### Screening crystals that contain gallium by mean nearest-neighbour distance

Which of 11 crystals that contain gallium has a mean nearest-neighbour distance of 2.48 Å, within 0.01 Å? We calculate the mean nearest-neighbour distance with PBE in VASP 6.6.1, one candidate at a time. For each candidate, the table gives the known mean atomic mass.

| candidate | structure | mean atomic mass (u) |
|---|---|---|
| V4GaS8 | F-43m | 40.8 |
| Al2Ga2InAsP4 | Cm | 50.7 |
| Al3GaAs2N2 | Fmm2 | 41.1 |
| Sc2GaN3 | P-6m2 | 33.6 |
| AlGaIn2N4 | Pm | 47.8 |
| AlGa4Sb4N | Cm | 80.7 |
| AlGa3SbP3 | R3m | 56.4 |
| Ga3Ni5 | Cmmm | 62.8 |
| Ga3Ni9C | P4/mmm | 57.6 |
| Al4GaP5 | I-4m2 | 33.3 |
| Mn6AlGaC2 | P4/mmm | 45.0 |

Earlier results on crystals that contain gallium point to a trend: where the mean atomic mass is higher, the mean nearest-neighbour distance is mostly larger. This trend guides the choice.

For AlGa3SbP3, our first candidate, the mean nearest-neighbour distance is 2.41 Å. Since the value lies below the target, we move to a higher mean atomic mass and take Ga3Ni5, at 62.8 u. It yields 2.47 Å. With this crystal the search is complete after two runs, since it is the one we are looking for.